### Tuning the band gap of Sc2O3 (P-3m1) by thickness of a film with (0001) faces

Target: a band gap of 5.651 eV for Sc2O3 (P-3m1), within 0.006 eV. Variable: thickness of a film with (0001) faces. Method: HSE06 in the unnamed code. A relaxation with PBEsol preceded these calculations. Runs can be made only at 5.5, 11.1, 16.6 and 22.2 Å. Settings in between cannot be run.

The search begins at 16.6 Å, with a result of 5.473 eV. This is too low. One run does not show the direction. A second run at 5.5 Å gives 5.663 eV.

The target falls between the runs at 5.5 Å and 16.6 Å. Next: 11.1 Å, with 5.649 eV. The tolerance is met. The search stops here.